Candidates are 13 crystals of four elements. Want effective electron mass at 0.40 mₑ, within 0.02 mₑ. r2SCAN in GPAW, one at a time. Below is the band gap for every candidate, taken from earlier calculations.

| candidate | band gap (eV) |
|---|---|
| GaAgTeS (I2_12_12_1) | 1.065 |
| Rb2TaNbO6 (Pmm2) | 2.720 |
| NaTeHO4 (P2_1/c) | 3.065 |
| BiSbTe2S (Cm) | 0.732 |
| AlInCu2Te4 (I-4) | 0.950 |
| K4Ag2AsP (C2/m) | 1.460 |
| LaLuMgO4 (I4mm) | 3.386 |
| GaB2Sb2As (Imm2) | 0.603 |
| SnPb5TeSe5 (P3m1) | 0.514 |
| Ga2TeSeS (Cc) | 2.253 |
| Al2GaSbAs2 (I-4m2) | 1.369 |
| Al2GaInSb4 (P1) | 0.744 |
| HfTi2SnO8 (Imm2) | 2.363 |

We pick using a trend seen before in crystals of four elements. Those with a larger band gap mostly have a larger effective electron mass. The trend is not assumed beyond crystals of four elements. First candidate: NaTeHO4. Effective electron mass: 0.56 mₑ. The value is too high. With a smaller band gap of 2.363 eV, HfTi2SnO8 is next and gives 0.95 mₑ. Result for HfTi2SnO8 went the wrong way. Band gap alone does not decide it. Continuing. Over target, so smaller band gap next. Candidate GaB2Sb2As, band gap 0.603 eV. Result: 0.31 mₑ. From the last two results, a straight line points to a band gap of about 0.851 eV. Ran AlInCu2Te4 (0.950 eV): 0.11 mₑ. AlInCu2Te4 moved away from the target, against the rule of thumb. So band gap is not all that counts. Search continues. Under target, so larger band gap next. Candidate Ga2TeSeS, band gap 2.253 eV. Result: 0.40 mₑ. This is the crystal we were looking for. The search ends.